Looking for the strain along [1-100] under uniaxial stress that gives VWMo2S8 (P-6m2) the wanted uniaxial stress

At which strain along [1-100] under uniaxial stress does the uniaxial stress of VWMo2S8 (P-6m2) come to -1.84 GPa, give or take 0.30 GPa? We answer this with PBE+D3(BJ) runs in VASP 6.6.1. The available settings are limited to -1.6, -0.8, +0.8 and +1.6 %, and the answer must be sought among these.

The first run, at -1.6 %, gives -3.52 GPa. -0.8 % is the next setting to try, since the current value is too low and more stretching needs more tensile stress. It comes out at -1.73 GPa. This falls within the tolerance of the target, and the search ends after two runs.